**Choosing the thickness of a film with (11-20) faces for a desired electron affinity in MgTe (wurtzite)**

The aim of this search is to find the thickness of a film with (11-20) faces at which the electron affinity of MgTe (wurtzite) reaches 3.33 eV, within 0.01 eV. The question is answered with PBEsol calculations in VASP. The calculations are possible at the settings 6.8, 11.4, 16 and 20.5 Å and at no others.

The search begins at 6.8 Å, where the result is 3.13 eV. The search began at one of the two extreme settings, and the value obtained there was too low. This leaves only the settings on a single side as options, and 16 Å was run next. It gave 3.33 eV. The value now agrees with the target of 3.33 eV within the tolerance, and the search is complete after two runs.